At which biaxial strain in the (0001) plane does the volume per atom of CsIO3 (R3m) reach 19.87 Å³, within 0.03 Å³? Calculations with r2SCAN in VASP are used to find it. The choice of setting is restricted to -2.4, -1.6, -0.8 and 0 %.

Starting at 0 % gives 20.46 Å³. The current value is too high. Since stretching a crystal usually gives it more volume, the next run uses -0.8 %, which gives 20.25 Å³.

A linear estimate from the last two runs puts the target near -2.25 %. The next run is at -2.4 %, the closest setting available, and gives 19.85 Å³. That meets the target of 19.87 Å³. Search complete.